Selection among crystals of four elements by volume per atom

Target: volume per atom = 33.297 Å³ ± 0.800 Å³. Candidates: 13 crystals of four elements. Method: PBE in Quantum ESPRESSO, one candidate per run.

The mean atomic mass of each candidate is already known and is listed below.

\begin{tabular}{lr}
\hline
candidate & mean atomic mass (u) \\
\hline
TiSi2Ge4Sn (P222\_1) & 64.2 \\
TiNbSiGe (Pmmm) & 60.4 \\
TiTaNb5N7 (I4mm) & 56.5 \\
VCo2MoSi2 (P-4m2) & 53.5 \\
LiSn2SbO6 (R3) & 46.2 \\
NbCr2WN2 (P4mm) & 68.1 \\
Zn6B2C3O3 (Pmm2) & 35.6 \\
Ba3ZnP2O (P4/mmm) & 79.3 \\
NaHfCuN2 (P-4m2) & 58.6 \\
V12Si2GeSn (Fm-3) & 53.7 \\
Al4CoCu2Rh (P4/mmm) & 49.6 \\
ZrTi2Pb3O9 (Pmm2) & 63.5 \\
Ge2BiSbTe5 (Cm) & 123.8 \\
\hline
\end{tabular}

Among crystals of four elements, a higher mean atomic mass has in earlier results mostly gone with a larger volume per atom. The choice of candidates follows this rule. Calculation begins with TiSi2Ge4Sn, which gives 24.514 Å³. The result falls short of the target. The next candidate has a higher mean atomic mass: Ba3ZnP2O (79.3 u), giving 31.512 Å³. The value is below the target, which calls for a higher mean atomic mass. Ge2BiSbTe5, at 123.8 u, gives 33.377 Å³. The tolerance is met, and this crystal is the one looked for. The search took three runs.